**Identifying, among crystals that contain aluminium, a crystal with a specified elastic constant C11**

Which of 11 crystals that contain aluminium has an elastic constant C11 of 132.2 GPa, to within 8.0 GPa? To answer this, the elastic constant C11 is calculated with PET-MAD-S 1.6 in UPET for one candidate at a time. Earlier calculations provide the formation energy for every candidate, as given in the following table.

\begin{tabular}{lrr}
\hline
candidate & structure & formation energy (eV/atom) \\
\hline
AlGa4As4N & R3m & -0.3641 \\
AlGa7Sb4As4 & P3m1 & -0.2997 \\
AlIn4N5 & R3m & -0.3395 \\
Al2GaP2N & P3m1 & -0.5792 \\
Al4CuRh & I422 & -0.4348 \\
InAlN2 & P3m1 & -0.7682 \\
GaAlAs2 & R3m & -0.5297 \\
Hf4Al2CN & P-3m1 & -0.9824 \\
Al8Bi4AsP3 & R3m & -0.2272 \\
AlGaAg2Te4 & I-4 & -0.4012 \\
ScAl2GaN4 & R3m & -1.3006 \\
\hline
\end{tabular}

Earlier results for crystals that contain aluminium show that those with a higher formation energy mostly have a lower elastic constant C11, and this guides the choice of candidates. For Al2GaP2N, the first candidate, the calculation yields 169.0 GPa. Being too high, this value points to a crystal with a higher formation energy. GaAlAs2, with -0.5297 eV/atom, is calculated next and gives 128.1 GPa. Accordingly, this is the crystal that was looked for, and no further candidates need be examined.